At which strain along [100] under uniaxial stress does the density of TiTaNb5Ru7 (Amm2) come to 10.574 g/cm³, within 0.008 g/cm³? We answer this with calculations using PBE in the unnamed plane-wave code. The setup permits runs at -2, -1, 0, +1 and +2 %. No intermediate or further settings enter the calculation.

Starting at 0 %, we find 10.487 g/cm³. The current value is too low. Since stretching a crystal usually lowers its density, the search moves to −1 %, which gives 10.528 g/cm³.

Drawing a straight line through the last two results, we expect the target at about −2.1 %. The run at −2 %, the nearest setting, yields 10.570 g/cm³. This lies within the tolerance, and the search ends after three runs.

Below we list the runs described so far, one row per run, in order of execution.

```
strain (%)  density (g/cm³)
0                    10.487
−1                   10.528
−2                   10.570
```